The aim was to identify which of 14 crystals of four elements had a band gap of 4.59 eV within 0.20 eV. Candidates were calculated one after the other with PBEsol in CP2K 2026.2. The crystal structures had been relaxed with r2SCAN before these calculations.

The previously known mean atomic mass of the candidates is tabulated below.

```
candidate,structure,mean atomic mass (u)
NaAsIN,R3m,59.70
Li4HfCO6,C2,26.19
BaHfAl2O6,I-42m,46.58
Hf3Nb2C2N3,Imm2,78.73
Ni6Ir2Si7Ge,Pm,62.86
MgPb2TeO6,Fm-3m,66.23
BaAl2PbO6,P4/mmm,49.45
SrHfAl2O6,R32,41.61
KGaSO,Pmm2,39.22
Sr2ZrPbO6,I4/m,56.97
HfAl2PbO6,P4/mmm,53.56
Hf2SiSnO8,Imm2,52.65
Ba2ZrTiO6,Fm-3m,50.97
K2PO3F,Pnma,25.17
```

Previous results on crystals of four elements showed the mean atomic mass and the band gap mostly moving in opposite directions, those with a higher mean atomic mass having a smaller band gap. This guided the search.

First, 2.27 eV was obtained for MgPb2TeO6. The result fell short of the target, so a candidate with a lower mean atomic mass was calculated next. For BaHfAl2O6, with 46.58 u, the result was 3.42 eV. A straight line through the last two results placed the target at a mean atomic mass of about 26.59 u. Of the remaining candidates, Li4HfCO6 came closest, with 26.19 u, and gave 4.40 eV. The search among crystals ended here, as this candidate matched the target within the tolerance.